The aim is a mean nearest-neighbour distance of 1.7554 Å (tolerance 0.0010 Å) for Ge3N4 (I-43d), to be reached by varying the share of Ge replaced by Si. Calculations use PET-OMat-S in UPET. No setting other than 0, 16.7, 50, 83.3 and 100 % can be sampled.

The first run, at 50 %, gives 1.7728 Å.
The value is too high. To learn which way to move, a second run at 16.7 % is made, giving 1.8189 Å.
That step was in the wrong direction. A run on the opposite side, at 83.3 %, yields 1.7581 Å.
Right direction, insufficient step: we continue to 100 % and obtain 1.7554 Å.
The result is close enough to the target of 1.7554 Å, so no further runs are needed.

All runs described above are listed below in the order performed.

```
share replaced (%)  mean nearest-neighbour distance (Å)
50                                               1.7728
16.7                                             1.8189
83.3                                             1.7581
100                                              1.7554
```